Among 12 crystals of space group C2/m, which one reaches a formation energy of -1.6516 eV/atom, to within 0.1000 eV/atom? Candidates are calculated one by one with PBEsol in SIESTA.

For each candidate, the table below lists the mean nearest-neighbour distance from earlier calculations.

```
candidate       mean nearest-neighbour distance (Å)
Al5Tl2                                       2.8159
Ge3SnTe4                                     2.9765
ZrHf5N6                                      2.2444
Sc2Sn2O7                                     1.9910
TaWC2                                        2.1753
Y2ScGaN4                                     2.2367
SrZrAl8                                      2.7361
Na4PdPtAs4                                   2.7393
Sc2Si2O7                                     1.7187
Cd3Pb9Te6Se4S2                               3.0119
Sc2Ge2O7                                     1.8261
Y2ScInN4                                     2.3354
```

For crystals of space group C2/m, those whose mean nearest-neighbour distance is larger have mostly had a formation energy that is higher as well, according to earlier results. That guides which candidate comes next.

Ge3SnTe4 is calculated first and gives -0.1656 eV/atom. The result is above the target. I turn to a crystal with a smaller mean nearest-neighbour distance, Y2ScInN4 (2.3354 Å), which gives -1.6049 eV/atom. With this, the crystal that meets the target of -1.6516 eV/atom is found, and the search ends.